## Results of the mean nearest-neighbour distance search over crystals of space group P4mm that contain oxygen

Here is the search for a mean nearest-neighbour distance of 2.266 Å, within 0.010 Å, among 14 crystals of space group P4mm that contain oxygen. Each candidate was calculated in turn with r2SCAN in the unnamed plane-wave code. Below is the mean atomic mass of each candidate, which was known beforehand.

| candidate | mean atomic mass (u) |
|---|---|
| AgBiO2 | 87.2 |
| CaSnO2 | 47.7 |
| MgZrO3 | 32.7 |
| CdSnO2 | 65.8 |
| TaNbP2O10 | 35.4 |
| RbNbO3 | 45.3 |
| SrTiO3 | 36.7 |
| YbZrWO6 | 60.5 |
| CoSbO3 | 45.7 |
| ZrSnPb2O6 | 72.0 |
| MgHfO3 | 50.2 |
| YbWSnO6 | 63.5 |
| MgTiO3 | 24.0 |
| CoAsO3 | 36.4 |

For crystals of space group P4mm that contain oxygen, previous results suggest that the mean atomic mass and the mean nearest-neighbour distance mostly rise together. Candidates with a higher mean atomic mass should therefore have a larger mean nearest-neighbour distance, and I chose on that basis.

Starting with ZrSnPb2O6, I got a mean nearest-neighbour distance of 2.136 Å. Too low, so I picked AgBiO2, whose mean atomic mass of 87.2 u is higher. Its result was 2.262 Å. That puts it within the tolerance, so I stopped the search with this crystal.